## Selecting from crystals of space group Cc that contain oxygen by minimum direct gap

Which of 14 crystals of space group Cc that contain oxygen has a minimum direct gap of 1.664 eV, within 0.100 eV? We calculate the minimum direct gap one candidate at a time with PBEsol in VASP 6.6.1. The mean nearest-neighbour distance of each candidate is known from earlier calculations, as listed below.

```
candidate  mean nearest-neighbour distance (Å)
BaBrClO6                                 1.715
Sr2SeSO2                                 2.016
Ga2CdO4                                  1.892
SrGa2O4                                  1.926
SnO2                                     1.947
SiGeP2O                                  1.926
SiO2                                     1.616
SbNO                                     1.952
SnCO4                                    1.488
RbCdH2I3O                                2.099
HfSiN2O                                  1.726
WSnO5                                    1.879
GeO2                                     1.746
GeCO4                                    1.448
```

For crystals of space group Cc that contain oxygen, earlier results link a larger mean nearest-neighbour distance mostly to a smaller minimum direct gap. This guides the selection. First, GeCO4 is calculated: 4.474 eV. Since the value lies above the target, we turn to WSnO5, whose mean nearest-neighbour distance is larger at 1.879 Å. It gives 1.567 eV. This crystal fulfils the requirement, and the search is complete after two runs.